To find the biaxial strain in the (0001) plane that gives Ga4TeSe3 (P3m1) a volume per atom of 25.157 Å³ (within 0.060 Å³), I ran the unnamed code with PBE+D3(BJ) at several settings. Keep in mind that the settings are limited to -3, -2, -1 and 0 %.

I began with a run at -1 %. It came out at 25.517 Å³. So far the value is too high. Since stretching a crystal usually gives it more volume, the next setting should be -3 %. It gives 24.742 Å³. A straight line through the two latest results hits the target near -1.9 %. The nearest setting is -2 %, and there the result was 25.131 Å³. This lies within the tolerance of the target. The search took three runs.